Looking through crystals with the zinc-blende structure for the target minimum direct gap

We go through 11 crystals with the zinc-blende structure one at a time, computing the minimum direct gap with PBE in Quantum ESPRESSO 7.5, until one lands within 0.10 eV of 2.22 eV. We take structures that were relaxed beforehand with PBEsol, not with the method of these calculations. Each candidate comes with a known mean atomic mass, as follows:

```
candidate  mean atomic mass (u)
SiGe                       50.4
CdS                        72.2
GaAs                       72.3
HfC                        95.3
GaN                        41.9
SiC                        20.0
AlN                        20.5
AlAs                       51.0
GaP                        50.3
SiSn                       73.4
BeTe                       68.3
```

Among crystals with the zinc-blende structure, a higher mean atomic mass mostly goes with a smaller minimum direct gap, according to earlier results. The search uses this to pick candidates.

Starting candidate HfC. Result: 0.27 eV. Below target, so a lower mean atomic mass is next: CdS (72.2 u) gives 1.16 eV. A straight line through the last two results puts the target at a mean atomic mass of about 44.7 u. Of the candidates left, GaN comes nearest (41.9 u) and gives 1.79 eV. The linear estimate from the last two results points to a mean atomic mass near 21.2 u. The closest remaining candidate is AlN, at 20.5 u. Result: 4.11 eV. The search ends with no match after four runs. Judging by the results and the guiding rule, the wanted mean atomic mass lies between 20.5 u and 41.9 u, but the untried candidates offer nothing there. The best result remains 1.79 eV for GaN.